## Tuning the Fermi velocity of CuIr (WC type) through the strain along [1-100] under uniaxial stress

Using VASP 6.6.1 with PBEsol, we search for the strain along [1-100] under uniaxial stress at which the Fermi velocity of CuIr (WC type) equals 3.076 ×10⁵ m/s to within 0.006 ×10⁵ m/s. Calculations can be run only at the settings -2.25, -1.5, -0.75 and 0 %.

We start with 0 % and obtain 3.002 ×10⁵ m/s.

Since the first run sat at an extreme setting and gave too low a value, only one direction is left to search. The next run used -1.5 %. It gave 3.072 ×10⁵ m/s.

That lies close enough to the target of 3.076 ×10⁵ m/s, and the search is complete after two runs.